Finding the biaxial strain in the (100) plane that gives Sb2O5 (P2_1/c) the volume per atom I want

The aim is to locate the biaxial strain in the (100) plane for which the volume per atom of Sb2O5 (P2_1/c) comes to 11.39 Å³ within 0.02 Å³, using PET-MAD-S 1.6 in UPET. Runs are only possible at -1.6, -0.8, 0, +0.8 and +1.6 %, so the answer has to come from one of those settings.

Starting at 0 %, the calculation yields 11.50 Å³. The value so far is too high, and since stretching a crystal usually gives it more volume, the next setting to try is -1.6 %, which gives 11.28 Å³. A straight line through the last two runs reaches the target at about -0.80 %. The nearest available setting is -0.8 %, which gives 11.39 Å³. That falls within the tolerance, so no further runs are needed.

The table below lists every run from the steps above, in the order they were carried out.

| strain (%) | volume per atom (Å³) |
|---|---|
| 0 | 11.50 |
| -1.6 | 11.28 |
| -0.8 | 11.39 |